At which biaxial strain in the (0001) plane does the strain normal to the plane of TaNb4P5 (P-6m2) come to 1.51 %, within 0.20 %? I answered this with PBEsol calculations in GPAW. Runs can be done at -2, -1, +1 and +2 % and at no other setting.

I began with a run at −1 % and got 0.69 %. At this point the result was too low. It is known that a crystal that is stretched in a plane usually gets thinner across it, and that told me which side to search on. The next setting was −2 %, with a result of 1.54 %. Since this lies within the tolerance, no further runs were needed. The search took two runs in total. Exactly 1.51 % would be reached at about −1.96 %, by interpolation between the runs.